Tuning the lattice parameter a of LaS (rock salt) by pressure

I wanted to know at which pressure the lattice parameter a of LaS (rock salt) reaches 5.903 Å, within 0.003 Å. I answered this with calculations using PBE in SIESTA 5.4.2. Only the settings 0, 1, 2 and 3 GPa are open to calculation here.

At 2 GPa, the first run gives 5.858 Å.

So far the value is too low. Since pressure usually shortens the lattice parameters, I moved to 0 GPa, which gives 5.904 Å.

That result lies close enough to the target of 5.903 Å, and the search stops after two runs.